For CdAs2 (I4_122), where does the elastic constant C13 hit 44.98 GPa, to within 1.00 GPa, as we vary the pressure? We find out with PBEsol in VASP 6.6.1. We're limited here, because the only settings available for a run are 0, 1.5, 3 and 4.5 GPa.

Beginning at 0 GPa, the result is 37.01 GPa.

An extreme setting was tried first, and its value is too low. The search therefore moves to the remaining side, starting with 1.5 GPa, which yields 45.23 GPa. That is within the tolerance of the target, so the search stops here.